Si2Ge3Sn (Cc): setting the volume per atom through the choice of biaxial strain in the (001) plane

I searched for the biaxial strain in the (001) plane that gives Si2Ge3Sn (Cc) a volume per atom of 23.851 Å³, accepting a deviation of 0.060 Å³. All runs used r2SCAN with GPAW 26.7.0. Please keep in mind that only -1.5, -0.75, 0, +0.75 and +1.5 % can be computed. Intermediate settings are not accessible.

At 0 %, the calculation gives 23.534 Å³. Because stretching a crystal usually gives it more volume, and the current value is too low, the appropriate next step is +1.5 %. The run there gives 24.110 Å³.

Linearly, the target would be reached at about +0.83 %. The nearest setting available is +0.75 %, and it yields 23.821 Å³. With the result inside the tolerance, the search stops at this point.

Below is a summary of every run mentioned above, listed in the order in which it was made.

```
strain (%)  volume per atom (Å³)
0                         23.534
1.5                       24.110
0.75                      23.821
```